Goal: a density of 7.071 g/cm³, within 0.200 g/cm³. Candidates: 14 crystals of space group I-42d. Method: PBEsol in VASP 6.6.1, one candidate per run.

Each candidate's mean atomic mass is known in advance. It is given below.

| candidate | mean atomic mass (u) |
|---|---|
| GaInAs2 | 84 |
| Cd2TeSe | 108 |
| CaLa2S4 | 64 |
| Hf2SiN4 | 63 |
| Ga2SnTe | 96 |
| GaAlN2 | 31 |
| CaSiP2 | 33 |
| GaInSb2 | 107 |
| SnTe2 | 125 |
| La2PbS4 | 88 |
| Mg2TeS | 52 |
| Zn2SiO4 | 32 |
| CdSnBi2 | 162 |
| GaInP2 | 62 |

For crystals of space group I-42d, those with a higher mean atomic mass mostly have a higher density. This guides the choice.

1. First candidate: Mg2TeS. Result: 3.157 g/cm³.
2. That is too low. So a crystal with a higher mean atomic mass is next: CdSnBi2, with 162 u. It gives 7.188 g/cm³.

This crystal matches the target. The search ends.